**A search over thickness of a film with (11-20) faces for a target band gap of ZnHgSeS (R3m)**

We determine the thickness of a film with (11-20) faces for which the band gap of ZnHgSeS (R3m) equals 1.575 eV within 0.040 eV, and we do so by running r2SCAN calculations in the unnamed code. We first relax all structures with PBEsol and then carry out the calculations on them. We can only run the calculations at 4.1, 8.1, 12.2 and 16.3 Å.

At 4.1 Å, our first run yields 2.057 eV.

I start at one end of the range, and the result is too high. This leaves settings on one side only. With 8.1 Å, the value becomes 1.569 eV.

The result falls within the tolerance, so no further run is needed.